### Selecting from films that contain aluminium by band gap

This section looks for a crystal among 14 films that contain aluminium whose band gap is 2.7 eV, within 0.1 eV. Candidates are calculated one after another with PBEsol in VASP.

Listed below is the mean nearest-neighbour distance of the candidates, as found in earlier calculations.

| candidate | crystal structure | film | mean nearest-neighbour distance (Å) |
|---|---|---|---|
| AlGaO3(10-11) | R-3 | 4.0 Å | 1.83 |
| AlGa4AsP4(11-20) | R3m | 3.9 Å | 2.30 |
| ZnAlPS(11-20) | R3m | 5.7 Å | 2.29 |
| Al2Cu3(100) | C2/m | 10.6 Å | 2.49 |
| TiAl3NiPt(010) | Amm2 | 3.9 Å | 2.50 |
| TiAlCoRh(110) | P4mm | 8.5 Å | 2.46 |
| Al5In2Cu7(11-20) | – | 10 Å, In at the surface | 2.51 |
| Al3As2P(010) | Cc | 6.0 Å | 2.38 |
| Al4Ag(100) | C2/m | 8.2 Å | 2.73 |
| ZnAlPd(110) | half-Heusler | 6.2 Å | 2.48 |
| AlGaSbAs(11-20) | P3m1 | 6.2 Å | 2.49 |
| AlGa2As2P(010) | Imm2 | 7.9 Å | 2.39 |
| Al5AsP2N2(11-20) | R3m | 7.1 Å | 2.10 |
| AlIn2N3(100) | Cmc2_1 | 10.2 Å | 1.96 |

For films that contain aluminium, earlier results suggest that the band gap is mostly smaller where the mean nearest-neighbour distance is larger. Candidates are chosen with this in mind.

1. The search begins with Al5In2Cu7(11-20), which gives 0.0 eV.
2. Too low. The search turns to AlGaO3(10-11), whose mean nearest-neighbour distance of 1.83 Å is smaller, and finds 2.6 eV.

This is the crystal that was looked for, so the search ends here.